Which of 10 crystals with the antifluorite structure has a density of 3.38 g/cm³, within 0.20 g/cm³? This was determined by calculating the density of one candidate at a time in SevenNet 0.13.0 with SevenNet-l3i5.

Values of mean atomic mass are known in advance for all candidates and are shown below.

```
candidate  mean atomic mass (u)
Cu2Se                     68.69
Al2Mo                     49.97
Be2Si                     15.37
Fe2P                      47.55
Cu2O                      47.70
Cu2Te                     84.90
Rh2P                      78.93
Ir2P                     138.47
Sr2Si                     67.78
Cu2S                      53.05
```

Earlier results for crystals with the antifluorite structure indicate that those with a higher mean atomic mass mostly have a higher density, and the choice was guided by this.

Starting with Cu2Se, a value of 6.98 g/cm³ is found. As the result is above the target, Fe2P was chosen next for its lower mean atomic mass (47.55 u). This gives 6.58 g/cm³. Too high a value is obtained, so the search moves to a lower mean atomic mass. Be2Si, at 15.37 u, gives 2.08 g/cm³. The search is concluded without a match. Based on the results so far and the selection rule used, the sought crystal should have a mean atomic mass between 15.37 u and 47.55 u, but none of the untried candidates falls in that range. The closest result, 2.08 g/cm³, was obtained for Be2Si.